Which of 10 crystals that contain antimony has a minimum direct gap of 1.65 eV, within 0.04 eV? We calculate the minimum direct gap with HSE06 in the unnamed plane-wave code, one candidate at a time. A prior relaxation with PBEsol supplies the structures used here. The table gives the known mean atomic mass of each candidate.

```
candidate    structure  mean atomic mass (u)
Al2GaSb3          P3m1                    81
Ga4SbAsP2          R3m                    67
AlGa3Sb2As2         Cm                    79
Al2Ga3InSb6       P31m                    92
Ga3SbAsP            Cm                    73
B3SbAsP             Cm                    43
B4SbAsP2            Cm                    38
Al3SbAsP            Cm                    51
Cd2Si2Sb3P          C2                    85
Al2InSbP2         P3m1                    59
```

In crystals that contain antimony, a higher mean atomic mass usually comes with a smaller minimum direct gap, according to earlier results. The search relies on this.

The first candidate is AlGa3Sb2As2, with a minimum direct gap of 1.00 eV. Since the value is too low, we choose Al3SbAsP, whose mean atomic mass is lower at 51 u. Its result is 1.53 eV. From a straight line through the last two points, the target falls at a mean atomic mass of about 45 u. We take B3SbAsP (43 u), the nearest one left, and get 1.68 eV. This is the crystal sought. The search takes three runs in all.